### Search over the pressure for a target density of TiCo2IrSi4 (Pm)

I wanted to know at which pressure the density of TiCo2IrSi4 (Pm) would come to 8.032 g/cm³, within 0.030 g/cm³. This was worked out with PBEsol calculations in GPAW. Calculations could be done only for the settings 0, 4, 8, 12 and 16 GPa, and no values between or beyond these were available.

The first run, at 0 GPa, gave 7.892 g/cm³.

At this point the value was too low. From physics, pressure raises the density. Following this, 8 GPa was run next and gave 8.195 g/cm³.

A linear estimate from the last two runs put the target at about 3.7 GPa. The closest setting available was 4 GPa, and the run there gave 8.049 g/cm³.

The result was within the tolerance, and the search ended here after three runs.